Target: elastic constant C13 of 40.32 GPa, within 4.00 GPa, among 10 crystals of space group P4/mmm that contain nitrogen. Method PBEsol, program Quantum ESPRESSO, one candidate per run.

The volume per atom of each candidate, taken from earlier calculations, is listed below.

```
candidate  volume per atom (Å³)
ZrHf3N4                   11.47
ZrMoCN                    11.04
CsN3                      21.99
Sc2AlGaN4                 10.16
ZrTiN2                    10.69
ScGaN2                    10.43
MgZr2BrN3                 14.12
GaAlN2                     8.89
ScInN2                    11.88
ScAlN2                     9.92
```

Among crystals of space group P4/mmm that contain nitrogen, earlier results indicate that a larger volume per atom mostly goes with a lower elastic constant C13. The choice of candidates was guided by this.

1. First run, GaAlN2: elastic constant C13 173.68 GPa.
2. This is too high, so a crystal with a larger volume per atom is taken next: CsN3, with 21.99 Å³. It gives 11.09 GPa.
3. Below target, hence a candidate with a smaller volume per atom: MgZr2BrN3 (volume per atom 14.12 Å³) gives 45.98 GPa.

End of search, target 40.32 GPa. The volume per atom of the wanted crystal is placed between 14.12 Å³ and 21.99 Å³ by the results so far and by the guiding rule. None of the remaining candidates has a volume per atom in this interval. Of the crystals computed, MgZr2BrN3 came closest, with 45.98 GPa.